For ZrTiO4 (I4_1md), the pressure is sought at which the density comes to 4.947 g/cm³, within 0.010 g/cm³. Each run is a calculation with PBEsol in VASP. The set of settings at which calculations were possible is limited to 0, 3, 6, 9 and 12 GPa.

The first calculation, at 0 GPa, gives 4.875 g/cm³.

The value obtained so far is too low. Since pressure raises the density, the next run uses 6 GPa, which gives 5.008 g/cm³.

On a linear estimate from the last two points, the target should be reached at roughly 3.2 GPa. At 3 GPa, the nearest setting available, the calculation gives 4.944 g/cm³.

The target is thus reached within the tolerance, and the search ends here.